Which of 10 crystals that contain molybdenum has a volume per atom of 13.83 Å³, within 0.20 Å³? We answer this by calculating the volume per atom with WC in Quantum ESPRESSO 7.5, one candidate after the other.

To guide the choice, here is the mean atomic mass of every candidate, known before the search.

| candidate | mean atomic mass (u) |
|---|---|
| VMoSi3Ge (Amm2) | 50.63 |
| In2MoO6 (P4_2/mnm) | 46.84 |
| TaMo (Cmmm) | 138.45 |
| VMoN2 (P-3m1) | 43.73 |
| WMoSi3Ge (Amm2) | 72.78 |
| MoSb (WC type) | 108.86 |
| TaNbMo2C2 (P3m1) | 81.63 |
| NbMoSi4 (P4/mmm) | 50.20 |
| PtMo (WC type) | 145.52 |
| FeMo (CsCl type) | 75.90 |

In earlier results for crystals that contain molybdenum, the volume per atom has mostly been larger where the mean atomic mass is higher, so the mean atomic mass serves as a guide for picking candidates.

The first candidate is MoSb, and its volume per atom comes out as 19.42 Å³. That is too high, so the next candidate has a lower mean atomic mass: VMoN2, with 43.73 u. It gives 9.16 Å³. The linear estimate from the last two results is a mean atomic mass of about 73.37 u. We take WMoSi3Ge, the nearest candidate left with 72.78 u, and obtain 13.79 Å³. The result for WMoSi3Ge, 13.79 Å³, lies within the tolerance, so we stop here. It took three runs to reach 13.83 Å³.